Na3Ag2Cl5 (C2/m): strain along [001] under uniaxial stress required for a target volume per atom

Calculations with PBE in GPAW 26.7.0 determine at which strain along [001] under uniaxial stress the volume per atom of Na3Ag2Cl5 (C2/m) reaches 22.57 Å³ within 0.01 Å³. The accessible settings are limited to -0.75, 0, +0.75 and +1.5 %.

At +0.75 %, the first run yields 22.61 Å³. The result is too high. It is known that stretching a crystal usually gives it more volume, which points to 0 %. The run at 0 % gives 22.56 Å³. With 22.56 Å³ at 0 %, the target of 22.57 Å³ is reached after two runs. An interpolation between the runs puts exactly 22.57 Å³ at about +0.150 %.